Using GPAW 26.7.0 with PBE, we determine the strain along [001] under uniaxial stress at which the Fermi velocity of ScRu (CsCl type) comes to 5.055 ×10⁵ m/s, allowing a tolerance of 0.005 ×10⁵ m/s. Runs are limited to -3.6, -2.4, -1.2 and 0 %, and no intermediate settings are available.

We begin at 0 %, which gives 4.952 ×10⁵ m/s. A value that is too low at the outermost setting leaves only one direction for the search. The next run therefore used −1.2 %, and the value obtained was 4.969 ×10⁵ m/s. This step went the right way without reaching the target. Continuing in the same direction to −3.6 % gives 5.057 ×10⁵ m/s. The result is within the tolerance of the target value, so no further runs are needed.